The target is a density of 5.374 g/cm³, with a tolerance of 0.100 g/cm³. We compute candidates from 8 crystals that contain lithium one after the other, using PBEsol in VASP. We start from the mean atomic mass, which is known for all candidates:

```
candidate	mean atomic mass (u)
Li4MoO4 (I4/m)	21
Li2SeC2SN2 (P1)	22
Li2ScRhO4 (P-3m1)	28
LiLu2Pt (Heusler)	138
Li4Mg4BiAs3 (P-43m)	47
RbLi2CuO2 (I4mm)	32
LiCo2Si (Heusler)	38
LiI (Cmcm)	67
```

Among crystals that contain lithium, a higher mean atomic mass mostly goes with a higher density, according to earlier results. We use this to pick the next candidate.

1. For LiCo2Si, the first candidate, we obtain a density of 6.436 g/cm³.
2. This is too high, so we take a crystal with a lower mean atomic mass next: Li2SeC2SN2, whose mean atomic mass is 22 u. It gives 1.696 g/cm³.
3. Drawing a straight line through the last two results, we expect the target at a mean atomic mass of about 34 u. The nearest candidate left is RbLi2CuO2 (32 u), which yields 3.954 g/cm³.

After three runs, we stop the search. Judging from the results and the rule that guides the search, the wanted crystal has a mean atomic mass between 32 u and 38 u. No remaining candidate has a mean atomic mass in this interval. Of the computed crystals, LiCo2Si comes closest, with 6.436 g/cm³.